Data on AlB5P6 (Cm): mean nearest-neighbour distance versus strain along [100] under uniaxial stress

The aim here is to find the strain along [100] under uniaxial stress at which the mean nearest-neighbour distance of AlB5P6 (Cm) reaches 2.0123 Å within 0.0006 Å, using GFN1-xTB calculations in tblite. Runs are available at -1.6, -0.8, 0, +0.8 and +1.6 % and at no other settings, which means the setting in question can only be one of these.

Starting at −0.8 %, the calculation gives 2.0158 Å. It is known that stretching a crystal usually moves its atoms apart. With the current value too high, this pointed the search toward −1.6 %, and the run there gave 2.0127 Å. This lies within the tolerance, so the search ends here after two runs.